Sought here is the pressure at which Sr2ZrHfO6 (Amm2) attains a band gap of 3.61 eV, within 0.01 eV, as calculated with PBE in VASP. For this search, the permitted settings are 0, 4, 8 and 12 GPa and no others.

The first run, at 0 GPa, gives 3.56 eV.

A value that is too low, from a first run at an extreme setting, leaves settings on one side only. Next in line was 4 GPa, which gave 3.59 eV.

The last two runs, joined by a straight line, point to about 6.7 GPa. Taking the nearest setting, 8 GPa, gives 3.61 eV.

That is close enough to 3.61 eV, so the search stops after three runs.

All runs described above are listed below in the order in which they were made.

```
pressure (GPa)  band gap (eV)
0                        3.56
4                        3.59
8                        3.61
```